Let's search 9 crystals of space group P31m for one whose Young's modulus comes to 236.3 GPa, within 6.0 GPa, calculating one candidate at a time with r2SCAN in the unnamed code. Here is the volume per atom for every candidate, taken from earlier calculations:

```json
[
  {"candidate": "Al3Ga2InN6", "volume per atom (Å³)": 11.51},
  {"candidate": "Si2GePb3C6", "volume per atom (Å³)": 14.38},
  {"candidate": "GaIn2B3P3N3", "volume per atom (Å³)": 13.15},
  {"candidate": "Al3Ga2InAs6", "volume per atom (Å³)": 23.67},
  {"candidate": "ScIn5N6", "volume per atom (Å³)": 15.38},
  {"candidate": "Al5GaN6", "volume per atom (Å³)": 10.57},
  {"candidate": "Si2GeSn", "volume per atom (Å³)": 24.08},
  {"candidate": "Ga6P5N", "volume per atom (Å³)": 18.48},
  {"candidate": "Al3Ga2InP6", "volume per atom (Å³)": 21.23}
]
```

Earlier results for crystals of space group P31m show that those with a larger volume per atom mostly have a lower Young's modulus, so we use that to choose. The first candidate is Al3Ga2InP6, and it gives 123.3 GPa. Below the target. Next is GaIn2B3P3N3, whose volume per atom is smaller at 13.15 Å³, giving 231.3 GPa. So the search is over, since this crystal is the one being looked for.